## Target density of CrP (Pnma): search over biaxial strain in the (100) plane

For CrP (Pnma), the biaxial strain in the (100) plane is to be found at which the density equals 5.615 g/cm³ to within 0.020 g/cm³. The question is answered by calculations with RPBE, using SIESTA. No settings other than -4.5, -3, -1.5 and 0 % were considered in the calculations.

The search is started at 0 %, where 5.549 g/cm³ is obtained.

The next run used −3 %, which gave 5.762 g/cm³. This setting was chosen on the side indicated by physics, since stretching a crystal usually lowers its density and the preceding value was too low.

By a linear estimate from the last two runs, the target lies at about −0.9 %. The run is made at the nearest available setting, −1.5 %, and gives 5.656 g/cm³.

Although 5.615 g/cm³ is bracketed by the results for −1.5 % and 0 %, which are neighbouring settings, neither result is close enough to it. No finer setting is available. The best result is 5.656 g/cm³, for −1.5 %, and linear interpolation puts the target at about −0.9 %.